**Crystals of space group I-4m2 that contain sulfur: selection by elastic constant C33**

Goal: among 12 crystals of space group I-4m2 that contain sulfur, find one with an elastic constant C33 of 84.3 GPa, within 1.0 GPa. Elastic constant C33 is calculated one candidate at a time with Stillinger-Weber in LAMMPS.

Volume per atom of the candidates, from earlier calculations:

| candidate | volume per atom (Å³) |
|---|---|
| Cd5Se2S3 | 25.95 |
| CdHg2S3 | 25.03 |
| ZnCd4TeS4 | 25.29 |
| CdHg4S5 | 25.07 |
| Hg5Se2S3 | 26.29 |
| Hg5TeSe2S2 | 27.86 |
| Zn5Se2S3 | 21.03 |
| Zn4CdS5 | 20.72 |
| ZnHg2S3 | 23.21 |
| Cd3SeS2 | 25.76 |
| Hg3SeS2 | 26.09 |
| Hg3Te2S | 30.58 |

The choice follows a trend seen before in crystals of space group I-4m2 that contain sulfur. A larger volume per atom there mostly means a lower elastic constant C33.

First candidate: Hg5Se2S3. Elastic constant C33: 82.5 GPa.

This lies below the target. A crystal with a smaller volume per atom is tried next: Cd5Se2S3, at 25.95 Å³. The result is 99.0 GPa.

This is too high, so a crystal with a larger volume per atom comes next: Hg3SeS2, whose volume per atom is 26.09 Å³. It gives 84.1 GPa.

The result is close enough to 84.3 GPa, so this crystal is the one. Search finished.